The task is to find which of 8 crystals that contain aluminium has an effective hole mass of 0.650 mₑ, within 0.040 mₑ. Single-candidate runs with r2SCAN in VASP are used. Lattice parameters and atomic positions come from an earlier relaxation with PBEsol.

The minimum direct gap of each candidate, known from earlier calculations, is listed below.

| candidate | minimum direct gap (eV) |
|---|---|
| MgAl4CdO8 (F-43m) | 4.28 |
| AlIn2AsP2 (I-4m2) | 1.42 |
| Sc2AlGaO6 (P-6m2) | 4.01 |
| AlGa4P5 (R3m) | 2.20 |
| Al2AsP (R3m) | 2.61 |
| Al3InAs2P2 (R3m) | 2.28 |
| AlBSbAs (R3m) | 1.45 |
| LaScAl2O6 (I-42m) | 3.53 |

The selection uses a trend seen in earlier results for crystals that contain aluminium: a larger minimum direct gap mostly comes with a larger effective hole mass. First, AlIn2AsP2 is calculated, giving 0.212 mₑ. The result is too low. Al2AsP, with a larger minimum direct gap of 2.61 eV, follows and gives 0.307 mₑ. The value is below the target. The next candidate, LaScAl2O6, has a larger minimum direct gap (3.53 eV) and gives 1.063 mₑ. Search ended without a match. From the results obtained and the search rule, the wanted crystal should have a minimum direct gap between 2.61 eV and 3.53 eV. No untried candidate falls in this interval. Closest result: Al2AsP, with 0.307 mₑ.